Finding the pressure that gives LiAlO2 (R-3m) its wanted mean nearest-neighbour distance

This search asks at which pressure LiAlO2 (R-3m) reaches a mean nearest-neighbour distance of 1.949 Å, within 0.002 Å. LAMMPS with rigid-ion Morse supplies the values. The available runs use 0, 3, 6 and 12 GPa, and nothing lies in between.

We start at 12 GPa and obtain 1.916 Å. The current result is too low. Since pressure usually brings the atoms closer together, the next run moves to 6 GPa, which gives 1.931 Å. From a straight line through the last two points, the target lies at about −1.2 GPa. The nearest setting, 0 GPa, gives 1.948 Å. With this value inside the tolerance, no further run is needed.

The table lists each of these runs in turn, from first to last.

| pressure (GPa) | mean nearest-neighbour distance (Å) |
|---|---|
| 12 | 1.916 |
| 6 | 1.931 |
| 0 | 1.948 |